Selecting one of the crystals with the Heusler structure by lattice parameter a

This section records a search among 12 crystals with the Heusler structure for one with a lattice parameter a of 6.338 Å, within 0.030 Å. Each candidate was calculated in turn with PBEsol in VASP.

I already had the mean atomic mass for each candidate, as given below.

```
candidate  mean atomic mass (u)
Zn2GaSi                   57.14
AuPd2Ge                  120.61
InNi2Sb                   88.49
MnAlCu2                   52.25
ScCdAg2                   93.28
ScZn2Au                   93.17
CdFe2Ru                   81.29
Ni2ReSn                  105.58
ZnCo2C                    48.81
AlGaRu2                   74.71
CaLaCd2                  100.95
FeCoPd2                   81.90
```

I relied on a trend seen in earlier results for crystals with the Heusler structure: where the mean atomic mass is higher, the lattice parameter a is mostly larger as well. A first run for InNi2Sb gives 6.303 Å. Too low, so I looked for a higher mean atomic mass and took ScZn2Au (93.17 u). The result is 6.320 Å. So this is the crystal that the search was meant to find, reached after two runs.